Adjusting the biaxial strain in the (001) plane to obtain a chosen volume per atom for Cd3SbP (Pmm2)

At which biaxial strain in the (001) plane does the volume per atom of Cd3SbP (Pmm2) come to 26.430 Å³, within 0.020 Å³? This is determined here by calculations with PBEsol, carried out in VASP. Runs can be performed at -1, -0.5, 0, +0.5 and +1 %, and at no settings in between.

Starting from 0 %, the first result is 26.199 Å³. At this point the result is too low. It is known that stretching a crystal usually gives it more volume. This points the search toward +0.5 %, where the value is 26.318 Å³.

A straight line through the last two runs reaches the target at about +0.97 %. The nearest available setting is +1 %, which gives 26.435 Å³. This is within the tolerance of the target, so the search ends here.